**Finding the pressure that gives Ni2SiGe (P2_1/m) a wanted lattice parameter a**

At what pressure does Ni2SiGe (P2_1/m) have a lattice parameter a of 5.2563 Å, to within 0.0040 Å? I find out with calculations in VASP, using PBE. Calculations can be done at 0, 2, 4, 6 and 8 GPa and at no other settings.

A first calculation at 0 GPa yields 5.2962 Å. I next try 2 GPa, because the current value is too high and pressure usually shortens the lattice parameters. The run gives 5.2772 Å. From the last two runs, a straight line points to about 4.2 GPa. At 4 GPa, the nearest available setting, the result is 5.2589 Å. This result lies close enough to 5.2563 Å, and the search ends after three runs.